Screening crystals of space group P-6m2 for a target density

In this protocol the density of 10 crystals of space group P-6m2 is calculated one crystal after the other with PBEsol+D3 in SIESTA 5.4.2 until one of them reaches 5.36 g/cm³ within 0.10 g/cm³.

The candidates are listed below together with their mean atomic mass, which is known beforehand.

```
candidate   mean atomic mass (u)
MgZnO2                     30.42
MgZnSe2                    61.91
Ga2TeSe                    86.50
Na3AgC2O6                  24.74
AlGaIn2O6                  42.23
GaInTe2                   109.94
AlGaAg2O4                  47.06
GaTe                       98.66
AlGaIn2Se6                 80.02
Sr2Au2AsP                 112.51
```

For crystals of space group P-6m2, earlier results indicate that a higher mean atomic mass mostly comes with a higher density, so the next candidate is picked accordingly. The first candidate is GaInTe2, for which the density comes out as 5.70 g/cm³. Because the last result is too high, we move to GaTe, whose mean atomic mass of 98.66 u is lower. The calculation yields 5.53 g/cm³. The straight line through the last two results hits the target near 87.38 u in mean atomic mass. Of the crystals left, Ga2TeSe is nearest, with 86.50 u. It comes out at 5.30 g/cm³. Since the value falls inside the tolerance, the search ends here with this crystal as the one sought.